To find the share of Sn replaced by Si that brings the density of Sn (I4_1/amd) to 3.9 g/cm³ (within 0.3 g/cm³), I ran a series of PBE calculations in GPAW 26.7.0. Keep in mind that I can only compute at 0, 12.5, 50, 75 and 100 %.

At 12.5 % the first calculation gives 6.7 g/cm³. That is too high, and one run doesn't tell me which way to go, so I made a second run at 50 %. It gives 5.6 g/cm³. That moves toward the target but falls short, so I pushed on to 75 %. The result is 4.5 g/cm³. From a linear estimate on the last two runs, the target should be at about 89 %. I went with 100 %, the nearest option, and it gives 3.0 g/cm³. The target of 3.9 g/cm³ lies between the results for 75 % and 100 %, which are neighbouring settings, but neither result is within the tolerance. The closer one is 75 %, with 4.5 g/cm³. A straight line between the two results reaches the target at about 85 %.